Among 9 films with (001) faces, we look for one with a band gap of 3.026 eV within 0.100 eV, calculating candidates one at a time with r2SCAN in VASP. The table lists the mean nearest-neighbour distance of each candidate from previous calculations.

```
candidate      crystal structure    film  mean nearest-neighbour distance (Å)
CsClO4(001)                F-43m   8.1 Å                               1.7528
GaP(001)               rock salt   5.1 Å                               2.4346
AgO(001)                  P2_1/c   5.4 Å                               2.0577
HfSnO4(001)               P2_1/c  10.7 Å                               2.0091
HfTa2Ge6(001)               C222  20.5 Å                               2.6699
AlAs(001)                   Pa-3   3.5 Å                               2.3903
NaMgSb(001)               P4/nmm   7.6 Å                               3.0677
NbAlO4(001)                 C2/m  12.3 Å                               1.8586
CoSi(001)                  P2_13  13.2 Å                               2.2905
```

Since earlier results for films with (001) faces show that a larger mean nearest-neighbour distance mostly goes with a smaller band gap, the choice follows this trend. First, HfTa2Ge6(001) is calculated, giving 0.000 eV. This is too low, so a crystal with a smaller mean nearest-neighbour distance follows: HfSnO4(001) (2.0091 Å), which gives 3.028 eV. After two runs, HfSnO4(001) meets the target with 3.028 eV.